This section finds, by PW91 calculations in SIESTA, the biaxial strain in the (10-10) plane at which the minimum direct gap of Si3N4 (P6_3/m) comes within 0.030 eV of 4.235 eV. All structures had been relaxed with PBE before these calculations. Calculations are available only at -2, -1, 0, +1 and +2 %.

The first run, at 0 %, gives 4.360 eV. Above target, direction unknown. A second run at +1 % gives 4.219 eV. This is within the tolerance of the target, and the search ends. Interpolation between the runs puts the exact value of 4.235 eV at about +0.89 %.